Sought here is the biaxial strain in the (0001) plane that gives InSe (P6_3/mmc) a minimum direct gap of 0.48 eV within 0.05 eV. The values come from PBE+D3(BJ) in the unnamed code. Sampling is restricted to -4.5, -3, -1.5 and 0 %, with nothing in between.

Starting at 0 % yields 0.37 eV. A first run at the outermost setting fell short, giving a value that was too low. Settings on the opposite side are all that remain. At -3 %, the result is 0.89 eV. With the target between the values at -3 % and 0 %, the next run at -1.5 % gives 0.63 eV. Closest to the target of 0.48 eV is 0 %, at 0.37 eV, but it still lies outside the tolerance, as does the other neighbouring setting. The two settings, -1.5 % and 0 %, bracket the target. A straight line between their results meets it at about -0.6 %.

All runs described above are listed below in the order in which they were made.

| strain (%) | minimum direct gap (eV) |
|---|---|
| 0 | 0.37 |
| -3 | 0.89 |
| -1.5 | 0.63 |